### Locating the number of layers at which WSe2 (P6_3/mmc) reaches a set electron affinity

The task is to find the number of layers that puts the electron affinity of WSe2 (P6_3/mmc) at 3.09 eV, with a tolerance of 0.02 eV. We calculate with HSE06@PBE, using GPAW 26.7.0. The crystal structures were relaxed beforehand with rev-vdW-DF2, a different method from the one used here. The available settings are 1, 2, 3 and 5 layers. There are no runs at any other setting.

We start at 3 layers. That gives 3.46 eV. That is too high, and one run does not tell us which way to go. So a second run at 5 layers: it gives 3.53 eV. That step went the wrong way, so next is 2 layers, on the other side. It gives 3.36 eV. Same direction, one step further: 1 layer, with 3.10 eV. That is close enough to 3.09 eV, within the tolerance, so the search ends after four runs.

The table lists every run described above, in the order in which they were made.

```
layers  electron affinity (eV)
3                         3.46
5                         3.53
2                         3.36
1                         3.10
```